At which pressure does the volume per atom of NbC (rock salt) come to 10.92 Å³, within 0.02 Å³? This is determined here by calculations with PBEsol, carried out in the unnamed code. Only the settings 0, 2.5, 5, 7.5 and 10 GPa were available for the runs.

At 0 GPa, the first calculation gives a value of 11.01 Å³. At this point the result is too high. It is known that pressure lowers the volume per atom. This points the search toward 5 GPa, where the value is 10.85 Å³.

A straight line through the last two runs reaches the target at about 2.8 GPa. The nearest available setting is 2.5 GPa, which gives 10.93 Å³. The value is close enough to the target, and the search ends after three runs.